At what strain along [0001] under uniaxial stress does Ag (hcp) have a volume per atom of 17.25 Å³, within 0.01 Å³? EAM runs in LAMMPS are used to find out. The available settings are -1, -0.5, 0, +0.5 and +1 %, and nothing in between can be run.

The first run, at 0 %, gives 17.21 Å³. So far the result is too low, and stretching a crystal usually gives it more volume. That points to +0.5 %, which gives 17.25 Å³. Close enough to 17.25 Å³. The search stops after two runs.